At which biaxial strain in the (0001) plane does the density of Sn2Se3S (P-3m1) come to 5.410 g/cm³? The tolerance is 0.020 g/cm³. To answer this, I ran MACE-MPA-0+D3(BJ) calculations in MACE. The calculations can only be done at -3, -1.5, 0, +1.5 and +3 %.

The first calculation is at −1.5 %. The result is 5.741 g/cm³.

So far the result is too high. Since stretching a crystal usually lowers its density, the next setting should be 0 %. The run with 0 % gives 5.612 g/cm³.

A linear estimate from the last two runs puts the target near +2.3 %. The closest setting I can use is +3 %. The result there is 5.402 g/cm³.

This value is close enough to 5.410 g/cm³. No further runs are needed.

The table below lists all runs described above, in the order they were made.

| strain (%) | density (g/cm³) |
|---|---|
| −1.5 | 5.741 |
| 0 | 5.612 |
| 3 | 5.402 |